**Selection by volume per atom among crystals that contain barium**

PBE calculations in VASP, one candidate at a time, seek a volume per atom of 12.48 Å³ (within 0.60 Å³) among 12 crystals that contain barium. Already known for all candidates is the mean atomic mass:

```json
[
  {"candidate": "Ba2BiSbS6", "structure": "C2/m", "mean atomic mass (u)": 79.8},
  {"candidate": "BaZn2As2", "structure": "I4/mmm", "mean atomic mass (u)": 83.6},
  {"candidate": "Ba2NaLiP2", "structure": "P-62m", "mean atomic mass (u)": 61.1},
  {"candidate": "Ba2LaTaO6", "structure": "R-3", "mean atomic mass (u)": 69.1},
  {"candidate": "Ba2LuNbO6", "structure": "Fm-3m", "mean atomic mass (u)": 63.9},
  {"candidate": "BaSr2Ti3O9", "structure": "P-3m1", "mean atomic mass (u)": 40.0},
  {"candidate": "Ba5Ni5Sb", "structure": "P-6m2", "mean atomic mass (u)": 100.2},
  {"candidate": "Ba3Cu2As4", "structure": "C2/m", "mean atomic mass (u)": 93.2},
  {"candidate": "BaZn9Cr2", "structure": "P6/mmm", "mean atomic mass (u)": 69.1},
  {"candidate": "BaNiGe", "structure": "Pnma", "mean atomic mass (u)": 89.6},
  {"candidate": "Ba2SrTi3O9", "structure": "Pm", "mean atomic mass (u)": 43.3},
  {"candidate": "Ba2ZrRuO6", "structure": "Fm-3m", "mean atomic mass (u)": 56.3}
]
```

Earlier results for crystals that contain barium show that a higher mean atomic mass mostly goes with a larger volume per atom. This guides the choice among the candidates.

The search starts with BaZn2As2, whose volume per atom comes out as 23.69 Å³.

Too high, hence a lower mean atomic mass. Ba2ZrRuO6, at 56.3 u, gives 14.10 Å³.

The result is too high, so Ba2SrTi3O9 follows, with a lower mean atomic mass of 43.3 u. It yields 13.13 Å³.

This is too high, so a crystal with a lower mean atomic mass comes next: BaSr2Ti3O9, with 40.0 u. It gives 12.54 Å³.

The value falls inside the tolerance, so the search stops with this crystal.